Which of 10 crystals of three elements has a Young's modulus of 145.1 GPa, within 8.0 GPa? You calculate the Young's modulus for one candidate at a time with PET-OMat-S in UPET.

The table below lists the mean nearest-neighbour distance of each candidate, taken from earlier calculations.

```
candidate  structure  mean nearest-neighbour distance (Å)
Ca3LaIn4       I-4m2                                3.302
Cu3Ag3N2       P-4m2                                2.003
Ta2VC3          Immm                                2.177
Al4GaIn3          Pm                                2.886
AgAuSn2        P-3m1                                2.834
Al8Pt5Ru3      Pm-3m                                2.628
Li4Mg3Bi       Im-3m                                2.984
Ta3V8W           R3m                                2.647
Cr2W3N5        P-6m2                                2.122
ZrHfC         Pmn2_1                                2.293
```

For crystals of three elements, previous calculations show that mean nearest-neighbour distance and Young's modulus mostly move in opposite directions. A larger mean nearest-neighbour distance thus points to a lower Young's modulus, and we choose accordingly.

The first candidate is AgAuSn2, and its Young's modulus comes out as 39.0 GPa.

The result lies below the target. You move to a smaller mean nearest-neighbour distance and pick Al8Pt5Ru3 (2.628 Å), which yields 162.8 GPa.

A straight line through the two latest results reaches the target at a mean nearest-neighbour distance of about 2.657 Å. The best match left is Ta3V8W (2.647 Å), and it yields 158.9 GPa.

The search ends here without a match. The results so far and the rule that guides the search place the mean nearest-neighbour distance of the wanted crystal between 2.647 Å and 2.834 Å, but none of the untried candidates lies in that range. The closest result is that of Ta3V8W, at 158.9 GPa.